The biaxial strain in its plane that gives Mo2SeS3 (single layer) a chosen band gap

For Mo2SeS3 (single layer), the band gap depends on biaxial strain in its plane. The aim is a value of 1.289 eV, within 0.030 eV. The calculations are done with PBEsol in FLEUR. Before these calculations, the structures were relaxed. The method for that step was r2SCAN. The settings at which a calculation may be performed are restricted to -2.4, -1.2, 0, +1.2 and +2.4 %.

The first result is 1.040 eV. It comes from the run at +2.4 %. The first run used a setting at one end of the range. Its result was too low. Only settings on one side remain. The next run uses 0 %. It gives 1.552 eV. A straight line through the last two runs reaches the target at about +1.2 %. The nearest available setting is +1.2 %. It gives 1.287 eV. This result is within the tolerance. In total the search used three runs.